At what strain along [1-100] under uniaxial stress does the transverse strain of GaN (wurtzite) reach 0.6 %, to within 0.1 %? This is answered with a series of r2SCAN calculations in VASP. Runs are possible at -2.4, -1.2, +1.2 and +2.4 % and at no other setting.

Starting at +2.4 % gives a value of −0.6 %.

At this point the result is too low. It is known that a crystal that is stretched in one direction usually shrinks across it, so the search moves to +1.2 %, obtaining −0.3 %.

The last two runs, joined by a straight line, point to about −2.4 %. Running at the nearest available setting, −2.4 %, gives 0.6 %.

This lies within the tolerance, so the search ends.

A complete list of the runs, in chronological order, is given below.

| strain (%) | transverse strain (%) |
|---|---|
| 2.4 | −0.6 |
| 1.2 | −0.3 |
| −2.4 | 0.6 |